Finding the strain along [001] under uniaxial stress that gives MgPbP2 (I-42d) a chosen volume per atom

For MgPbP2 (I-42d), the question is at which strain along [001] under uniaxial stress the volume per atom reaches 26.311 Å³, within 0.007 Å³. Calculations with PBEsol in VASP answer it one run at a time. It helps to keep in mind that the calculations cover just 0, +0.8, +1.6 and +2.4 %, and nothing beyond these settings.

The search opens at 0 %, with a result of 26.214 Å³.
It is known that stretching a crystal usually gives it more volume. Because the result obtained so far is too low, the next run uses +0.8 %, and it yields 26.261 Å³.
If the result changed in a straight line, the target would lie at about +1.65 %. The run at +1.6 %, the nearest available setting, gives 26.309 Å³.
This is close enough to the target of 26.311 Å³, so the search stops after three runs.

Here are the same runs again, set out in a table in the sequence in which they were done.

```json
[
  {"strain (%)": 0, "volume per atom (Å³)": 26.214},
  {"strain (%)": 0.8, "volume per atom (Å³)": 26.261},
  {"strain (%)": 1.6, "volume per atom (Å³)": 26.309}
]
```